For HfGeSnC (R3m), a lattice parameter a of 3.6675 Å is wanted, within 0.0030 Å. The pressure that gives it is found from PBEsol calculations in GPAW. The runs are limited to 0, 1, 2 and 3 GPa.

First, 2 GPa is tried. It gives 3.6481 Å. 0 GPa is chosen next. The reason is that the current value is too low and pressure usually shortens the lattice parameters. The run at 0 GPa gives 3.6884 Å.

A straight line through the last two results points to about 1.0 GPa. The closest available setting, 1 GPa, gives 3.6675 Å. This lies within the tolerance of the target. The search is finished after three runs.